## Searching crystals that contain indium for a given shear modulus

The search covers 15 crystals that contain indium. For each candidate, the unnamed code calculates the shear modulus with PBEsol. The target is 42.52 GPa, with a tolerance of 4.00 GPa.

For each candidate, the formation energy is already known from earlier calculations. The table shows these values.

| candidate | structure | formation energy (eV/atom) |
|---|---|---|
| InAu2Sn | P-6m2 | -0.2297 |
| Ga3In5Sb8 | I-4m2 | -0.0654 |
| La4InTe3 | I4/mmm | -1.3230 |
| In2Ag2Te3Se | Fmm2 | -0.2429 |
| In3Ni2Au | Cmmm | -0.2082 |
| KIn2TlC2 | P-6m2 | 0.8468 |
| In3Ru2Pb | Fmmm | 0.0875 |
| NaIn2TlC2 | P-6m2 | 0.8540 |
| InAgAu2 | P3m1 | 0.0044 |
| AlIn4Sb5 | R3m | -0.0698 |
| Al2Ga3InN6 | P31m | -0.7752 |
| Sc3AlInN5 | R3m | -1.4020 |
| Al3In3SbAs3P2 | P31m | -0.2723 |
| MgTi4InC2 | P-6m2 | -0.6352 |
| Sc3InN4 | Pmmm | -1.4718 |

For crystals that contain indium, earlier results show a trend. Where the formation energy is higher, the shear modulus is mostly lower. The choice of candidates follows this trend. The search begins with AlIn4Sb5, which gives a shear modulus of 21.78 GPa. The result lies below the target. The search moves to a lower formation energy. The next candidate is Al3In3SbAs3P2, with -0.2723 eV/atom. It yields 31.40 GPa. From the two latest results, a linear estimate puts the target at a formation energy of -0.5064 eV/atom. The next candidate is MgTi4InC2, whose formation energy is -0.6352 eV/atom. The calculation gives 46.11 GPa. This is the crystal the search was looking for. It was found after three runs.